**Finding the pressure that gives In2Ag9Au (Cmmm) a chosen lattice parameter b**

This search asks which pressure gives In2Ag9Au (Cmmm) a lattice parameter b of 17.76 Å, with a tolerance of 0.04 Å. The answer comes from a series of calculations with PET-OMat-S in UPET 0.3.1. Only 0, 3, 6 and 12 GPa are available as settings for the runs, and any answer must be chosen from among them.

To get started, we calculate at 6 GPa and obtain 17.51 Å. Because the current value is too low, we need to push it the other way. Here a basic physical fact helps: pressure usually shortens the lattice parameters. Following it, we choose 0 GPa and obtain 17.89 Å.

A linear estimate from the last two runs points to roughly 2.1 GPa. The nearest setting we can use is 3 GPa, which gives 17.69 Å. The search stops at this point because the target 17.76 Å falls between the results of the neighbouring settings 0 GPa and 3 GPa, and both lie outside the tolerance. The closer one is 3 GPa, giving 17.69 Å. Interpolating along a straight line between the two results places the target at about 1.9 GPa.